# Biaxial strain in the (001) plane needed for a given strain normal to the plane in Si5SnC6 (Pm)

For Si5SnC6 (Pm), the biaxial strain in the (001) plane is sought at which the strain normal to the plane comes to 0.66 % (within 0.06 %). The runs use GFN1-xTB in tblite. The accessible settings are limited to -1.5, -0.75, +0.75 and +1.5 %.

A first run at −0.75 % yields 0.33 %.

The result so far is too low. As a crystal that is stretched in a plane usually gets thinner across it, the search moves to −1.5 %, which yields 0.67 %. The target 0.66 % is met within the tolerance, and the search ends.